We sought the strain along [110] under uniaxial stress at which ZrSiTe (P4/nmm) had a volume per atom of 20.574 Å³, within 0.010 Å³, and answered the question with PBE+D3(BJ) in VASP. Only the settings -3, -2, -1 and 0 % were open to calculation.

The first run, at 0 %, gave 20.682 Å³. The value obtained so far was too high. Since stretching a crystal usually gives it more volume, the next run used -1 %, which gave 20.607 Å³. The last step had gone the right way but not far enough, so the next run went further, to -3 %, and gave 20.483 Å³. A linear estimate from the last two runs placed the target near -1.5 %. The run was made at the nearest available setting, -2 %, and gave 20.539 Å³. The search ended without success. Between the neighbouring settings -2 % and -1 % the result crossed the target of 20.574 Å³, but both values lay outside the tolerance. The nearer of the two was -1 %, at 20.607 Å³, and a straight line between them gave about -1.5 % for the target.